**Screening crystals of space group Aem2 for a set value of density**

Goal: find which of 11 crystals of space group Aem2 has a density of 5.942 g/cm³, within 0.080 g/cm³. Candidates are calculated one at a time with r2SCAN in VASP. The mean atomic mass of each candidate is already known:

| candidate | mean atomic mass (u) |
|---|---|
| InH3NF3 | 23.61 |
| Ti2Si3Ge | 42.10 |
| GaInAs2 | 83.60 |
| ZnCu2GeTe4 | 96.94 |
| ZrZnCu2Se4 | 74.95 |
| CuAgHgGeSe4 | 95.06 |
| BeCu2SnSe4 | 71.34 |
| Ga2CuAgSe4 | 78.34 |
| Al2Ga2SbAs2P | 62.00 |
| GaSn | 94.22 |
| Mo2Si3Ge | 58.13 |

For crystals of space group Aem2, earlier results link a higher mean atomic mass mostly to a higher density. The next candidate is chosen accordingly.

1. The first calculation, for Al2Ga2SbAs2P, gives 4.357 g/cm³.
2. This is too low, so next is a crystal with a higher mean atomic mass: ZnCu2GeTe4, with 96.94 u. It gives 5.914 g/cm³.

This crystal is therefore the one looked for. Search complete after two runs.